Tuning the strain normal to the plane of NiPtGe2 (P2_1/m) by biaxial strain in the (001) plane

I now ask what biaxial strain in the (001) plane brings the strain normal to the plane of NiPtGe2 (P2_1/m) to 0.67 %, allowing a tolerance of 0.10 %. To find out, I carried out a series of PBE calculations in SIESTA 5.4.2. Calculations are available only at the following settings: -1, -0.5, +0.5 and +1 %.

I started the search at +0.5 %, where the value comes out as -0.63 %. The search has so far produced a value that is too low. As a crystal that is stretched in a plane usually gets thinner across it, the setting to try next is -0.5 %. Its result is 0.61 %. That is close enough to 0.67 %, and the search is complete.